**Finding a wanted band gap within crystals that contain phosphorus**

This search looked for a band gap of 1.59 eV, within 0.06 eV, among 14 crystals that contain phosphorus. The band gap was computed candidate by candidate with LDA in CP2K 2026.2.

Earlier calculations had already given the formation energy for every candidate. These values are shown in the table.

| candidate | formation energy (eV/atom) |
|---|---|
| Al2Ga2Sb3P (Amm2) | -0.2060 |
| Al4As3P (Cc) | -0.5303 |
| GaInBP3 (Imm2) | -0.0937 |
| Al4SbAs2P (P3m1) | -0.4085 |
| Ca3PCl3 (Pm-3m) | -2.2146 |
| AlGaInP3 (P3m1) | -0.3992 |
| In4Sb3P (P-43m) | -0.1078 |
| AlP (wurtzite) | -0.6335 |
| AlGa3PN3 (P3m1) | -0.6177 |
| AlGa2InP4 (Cm) | -0.3992 |
| In6AsP5 (P-4m2) | -0.2141 |
| Al2GaP3 (Imm2) | -0.5662 |
| Al2InP2N (I-4m2) | -0.5730 |
| AlGa3P4 (Cm) | -0.4707 |

Earlier data on crystals that contain phosphorus linked a higher formation energy with a smaller band gap in most cases. This relation, limited to crystals that contain phosphorus, directed the search.

The first calculation, for AlGa3PN3, returned 0.00 eV. Since the value fell short of the target, Ca3PCl3 was chosen for its lower formation energy of -2.2146 eV/atom. Its result was 1.58 eV. The match was found here, after two runs.